The question now is at which strain along [001] under uniaxial stress the density of SrS (rock salt) reaches 3.66 g/cm³, to within 0.01 g/cm³. I answer it with PBEsol calculations in ABINIT 10.8.3. The runs I have available cover 0, +1, +2 and +3 % and nothing in between.

I begin at +2 %, which gives 3.68 g/cm³. So far the result is too high, and I know that stretching a crystal usually lowers its density. That points me to +3 %. It gives 3.66 g/cm³. That meets the target 3.66 g/cm³ within the tolerance, and I stop.